# Oxygen vacancies: a search on defect formation energy

Target: a defect formation energy of 3.84 eV, within 0.20 eV. The candidates are 14 oxygen vacancies. We run PBE calculations in VASP 6.6.1, one crystal after another. The table below shows the maximum shift of a host atom for each candidate. These values come from earlier calculations.

| candidate | crystal structure | defect | max. shift of a host atom (Å) |
|---|---|---|---|
| LiMg6GaO8 | P4/mmm | O vacancy (next to 6 Mg), cell of 31 atoms | 0.0 |
| MgZn5O6 | R3 | O vacancy (site 4 of 4), cell of 23 atoms | 0.3 |
| Mg3Zn4O7 | R3m | O vacancy (site 4 of 7), cell of 41 atoms | 0.3 |
| YScSi2O7 | C2 | O vacancy (site 2 of 4), cell of 32 atoms | 0.2 |
| NbAlPb2O6 | P4/mmm | O vacancy (next to 1 Al and 1 Nb), cell of 29 atoms | 0.1 |
| SrCaAl2O6 | P4/mmm | O vacancy (site 1 of 2), cell of 29 atoms | 0.2 |
| BaSrHf2O6 | P4/mmm | O vacancy (site 2 of 2), cell of 29 atoms | 0.2 |
| ZnCdO2 | Cm | O vacancy (site 4 of 6), cell of 35 atoms | 0.4 |
| MgZn2O3 | Cm | O vacancy (site 2 of 6), cell of 23 atoms | 0.8 |
| BiSbAs2O10 | P-1 | O vacancy (site 3 of 5), cell of 27 atoms | 0.3 |
| AlGaO3 | R32 | O vacancy (site 2 of 2), cell of 39 atoms | 0.3 |
| Zr2HfTiO8 | Cmm2 | O vacancy (site 4 of 4), cell of 23 atoms | 0.2 |
| YScTa2O8 | P2 | O vacancy (next to 1 Ta), cell of 23 atoms | 0.1 |
| LaTaO4 | P2_1/c | O vacancy (site 1 of 4), cell of 23 atoms | 0.1 |

We pick candidates using earlier results for oxygen vacancies. In that group, a larger maximum shift of a host atom mostly means a lower defect formation energy.

First up is the O vacancy in YScSi2O7, with a defect formation energy of 5.95 eV. Since the value is too high, we look for a larger maximum shift of a host atom. The O vacancy in ZnCdO2 has 0.4 Å. It gives 2.84 eV. The value falls short. The O vacancy in MgZn5O6 has a smaller maximum shift of a host atom, namely 0.3 Å. We calculate it and get 3.76 eV. This crystal meets the target of 3.84 eV within the tolerance. We stop here, after three runs.